The question is this. At which strain along [100] under uniaxial stress does the volume per atom of Rb2MoO4 (C2/m) reach 19.91 Å³, within 0.01 Å³? Calculations with PBEsol in Quantum ESPRESSO 7.5 will answer it. Calculations are available only at the following settings: 0, +0.75, +1.5 and +2.25 %.

The first setting is 0 %. It gives 19.85 Å³.

The current value is too low. We recall that stretching a crystal usually gives it more volume. This points to +0.75 % as the next setting, and the calculation gives 19.91 Å³.

This lies within the tolerance of the target, so the search ends.